**Search over pressure for a target volume per atom in GaCuTeO (P3m1)**

The question for this part of the work was at what pressure the volume per atom of GaCuTeO (P3m1) comes to 18.343 Å³, within 0.050 Å³. We answered it with PBE+U calculations in GPAW 26.7.0. Our runs are restricted to 0, 1.5, 3 and 4.5 GPa, which means any answer must come from among these points.

We began at 0 GPa and obtained 19.114 Å³. The value obtained so far was too high, and since pressure lowers the volume per atom, the search moved to 3 GPa, which gave 18.344 Å³. This lies within the tolerance, so the search ended here after two runs.